This search covers 9 gallium-doped crystals, and the aim is a substitution energy of −0.4 eV within 0.1 eV. Candidates are calculated one by one with PBE in Quantum ESPRESSO. For each candidate, the change in volume per atom is already known from earlier calculations:

<table>
<tr><th>candidate</th><th>crystal structure</th><th>defect</th><th>change in volume (%)</th></tr>
<tr><td>CaAg</td><td>Cmcm</td><td>Ga-doped, cell of 24 atoms</td><td>−0.296</td></tr>
<tr><td>Si2GeN4</td><td>P1</td><td>Ga-doped, cell of 28 atoms</td><td>0.868</td></tr>
<tr><td>Si5Ge</td><td>Imm2</td><td>Ga-doped, cell of 30 atoms</td><td>0.472</td></tr>
<tr><td>NiSi2</td><td>fluorite</td><td>Ga-doped, cell of 24 atoms</td><td>0.398</td></tr>
<tr><td>HfGe2SnO8</td><td>I-4</td><td>Ga-doped, cell of 48 atoms</td><td>0.586</td></tr>
<tr><td>Si3Ge</td><td>R-3m</td><td>Ga-doped, cell of 32 atoms</td><td>0.099</td></tr>
<tr><td>FeNiB2</td><td>Amm2</td><td>Ga-doped, cell of 24 atoms</td><td>2.486</td></tr>
<tr><td>ZnAl6</td><td>R-3m</td><td>Ga-doped, cell of 28 atoms</td><td>0.271</td></tr>
<tr><td>SiGeSn2</td><td>R3m</td><td>Ga-doped, cell of 28 atoms</td><td>−2.182</td></tr>
</table>

Guiding the choice is a trend seen in earlier results for gallium-doped crystals, where a larger change in volume per atom mostly goes with a higher substitution energy.

The first candidate is Ga-doped ZnAl6, with a substitution energy of 0.1 eV.

This is too high, so a crystal with a smaller change in volume per atom is next: Ga-doped CaAg, with −0.296 %. It gives −0.1 eV.

The value lies above the target, so the search turns to a smaller change in volume per atom and takes Ga-doped SiGeSn2, at −2.182 %. This gives −0.4 eV.

That value lies close enough to −0.4 eV, and this crystal ends the search after three runs.